**Lu2Si2O7 (C2/m): biaxial strain in the (001) plane required for a target band gap**

Calculations with HSE06@PBE in GPAW 26.7.0 serve to find the biaxial strain in the (001) plane at which the band gap of Lu2Si2O7 (C2/m) equals 6.178 eV within 0.020 eV. The calculations start from structures relaxed earlier with PBE. No settings other than 0, +1, +2 and +3 % were accessible to the calculations.

A first calculation at 0 % gives 6.621 eV.

The value from the first run, made at an extreme setting, exceeds the target. With the search thus confined to one side, +1 % follows and gives 6.504 eV.

A linear estimate from the last two runs puts the target near +3.8 %. The closest setting available is +3 %, which gives 6.178 eV.

The result meets the target of 6.178 eV within the tolerance, so the search stops here.